## Searching crystals of four elements for a target formation energy

Which of 9 crystals of four elements has a formation energy of -0.6692 eV/atom, within 0.0800 eV/atom? We calculate the formation energy with RPBE in VASP, one candidate after another.

We start from the known mean atomic mass of the candidates, listed below.

| candidate | structure | mean atomic mass (u) |
|---|---|---|
| BaTiAl2O6 | I-42m | 33.5 |
| LaYTi2O6 | Fm-3m | 42.0 |
| ZrHfWN3 | P3m1 | 82.6 |
| InFe2BiO6 | R3 | 53.1 |
| Ti2NbW3N6 | P3m1 | 68.7 |
| ScAl2InN4 | R3m | 33.7 |
| Al2GaInSb4 | P-4m2 | 90.7 |
| Nb4Ru2CN | P-3m1 | 75.0 |
| Cs2TaBiS6 | Fm-3m | 84.8 |

For crystals of four elements, earlier results link a higher mean atomic mass to a mostly higher formation energy, and the search relies on this link.

Our first calculation, for InFe2BiO6, gives a formation energy of -1.1527 eV/atom.

The value falls short of the target, so we move to Ti2NbW3N6, whose mean atomic mass of 68.7 u is higher. It gives -0.6005 eV/atom.

The value lies within the tolerance, so this is the crystal in question and no further candidates need checking.